Finding the pressure that gives Ti2NbMo3N6 (P3m1) a set volume per atom

The task: find the pressure that gives Ti2NbMo3N6 (P3m1) a volume per atom of 9.977 Å³, within 0.010 Å³. We calculate with MACE-MPA-0 in MACE. The runs exist for 0, 2.5, 5 and 7.5 GPa, and for no other settings.

The search starts at 0 GPa, with a result of 10.223 Å³. Here pressure lowers the volume per atom. Our result is too high, so 2.5 GPa is the sensible next step. It yields 10.136 Å³.

The last two runs give a linear estimate of about 7.1 GPa. We choose 7.5 GPa, the closest setting, and find 9.977 Å³. The result is within the tolerance, so no further run is needed.

The table lists every run above in the order it was made.

| pressure (GPa) | volume per atom (Å³) |
|---|---|
| 0 | 10.223 |
| 2.5 | 10.136 |
| 7.5 | 9.977 |